Question: which of 11 crystals of space group R3m has a density of states near the Fermi level of 0.25 states/eV per atom, within 0.01 states/eV per atom? We calculate the density of states near the Fermi level with r2SCAN in VASP, one candidate at a time. All structures were first relaxed with rev-vdW-DF2. The calculations here then started from them.

For each candidate we already have the mean atomic mass:

| candidate | mean atomic mass (u) |
|---|---|
| GePb5C4 | 115.67 |
| GaAgTe2 | 108.20 |
| Zr2Si3GeC4 | 38.74 |
| Si5GeC4 | 26.11 |
| Hf2Si3C5 | 50.13 |
| AgInTe2 | 119.47 |
| Pt2Si3Sn2C3 | 74.79 |
| ScInGeTe4 | 106.12 |
| HfSi4Ge2C3 | 47.21 |
| Si4GeC5 | 24.50 |
| GePbSbAs | 119.13 |

In earlier results for crystals of space group R3m, mean atomic mass and density of states near the Fermi level mostly rise together: a higher mean atomic mass, a higher density of states near the Fermi level. That tells us where to look.

1. The first run, for Si4GeC5, gives 0.16 states/eV per atom.
2. Too low, so we go to a higher mean atomic mass: Hf2Si3C5 (50.13 u), which gives 0.24 states/eV per atom.

So this is the crystal we were looking for.